Tuning the mean nearest-neighbour distance of RbErO2 (R-3m) through the biaxial strain in the (001) plane

To find the biaxial strain in the (001) plane at which RbErO2 (R-3m) attains a mean nearest-neighbour distance of 2.4715 Å, within 0.0020 Å, we performed a series of PET-OMat-S calculations with UPET. Since runs are possible only at -1, 0, +1 and +2 %, the answer is restricted to these values.

At 0 %, the initial run gives 2.4606 Å. It is known that stretching a crystal usually moves its atoms apart. As the current result was too low, this pointed to +2 % as the next setting, and the run there gave 2.4847 Å.

The straight line defined by the last two results crosses the target at approximately +0.9 %, so the next run was made at +1 %, the nearest available setting. It yields 2.4725 Å. This is close enough to the target of 2.4715 Å to fall within the tolerance, which ended the search.